Finding the pressure at which CdS (P6_3mc) reaches a target mean nearest-neighbour distance

The task is to bring the mean nearest-neighbour distance of CdS (P6_3mc) to 2.527 Å, within 0.003 Å, by changing the pressure. Each run is a Stillinger-Weber calculation in LAMMPS 22 Jul 2025. Only a fixed set of settings can be used. These are 0, 1.5, 3 and 4.5 GPa.

We start at 4.5 GPa. The result is 2.471 Å. So far the result is too low. Because pressure usually brings the atoms closer together, the next setting is 1.5 GPa. It gives 2.506 Å. The linear estimate from the last two runs is about -0.3 GPa. The closest setting we can use is 0 GPa. There the result is 2.526 Å. It is within the tolerance. So three runs were enough to reach the target.